# Matching a target band gap within crystals that contain bromine

This section identifies a crystal among 14 crystals that contain bromine whose band gap equals 3.38 eV within 0.20 eV. Each candidate is calculated in turn with HSEsol in the unnamed code. The crystal structures come from a prior relaxation with PBE. For every candidate, the mean atomic mass is already known and appears in the table below.

```
candidate,mean atomic mass (u)
Na3CuBr4 (P-43m),57
LiBr (rock salt),43
Cd2BiBr (P-6m2),128
SrHgPBr (Pmm2),100
Rb2SnBr6 (Fm-3m),85
Ca2BiBr (P-6m2),92
Mn2BrN (R-3m),51
Rb2SnBr3Cl3 (Fmm2),71
Cu2BiBr (P-6m2),104
Li2BrCl (P-3m1),32
CuAg3Br4 (R-3m),88
Na4LiBr5 (I4/mmm),50
CsCu2Br3 (Cmcm),83
Mn2BiBr (P-6m2),100
```

The choice of candidates follows a trend seen in earlier results for crystals that contain bromine. In these, a higher mean atomic mass usually comes with a smaller band gap. Our first calculation, for Na4LiBr5, gives 5.12 eV. A higher mean atomic mass should lower the result, so we calculate Rb2SnBr3Cl3, with 71 u, and find 2.71 eV. A linear estimate from the last two results places the target near a mean atomic mass of 65 u. The nearest remaining candidate, Na3CuBr4 with 57 u, yields 3.39 eV. This makes it the crystal sought, and the search stops here.